This part of the work searches over thickness of a film with (001) faces for YN (rock salt) until its electron affinity matches 2.793 eV to within 0.010 eV, using PBE calculations in GPAW 26.7.0. We can carry out the calculations at 7.4, 9.8, 12.3 and 14.7 Å, and at no other settings.

The first run, at 9.8 Å, gives 2.876 eV. That is too high, and one run doesn't tell us which way to go, so we tried 12.3 Å next. It gives 2.967 eV. The value moved away from the target, so the next run is on the other side, at 7.4 Å, giving 2.800 eV. With 2.800 eV at 7.4 Å, the target of 2.793 eV is met, and we stop there after three runs.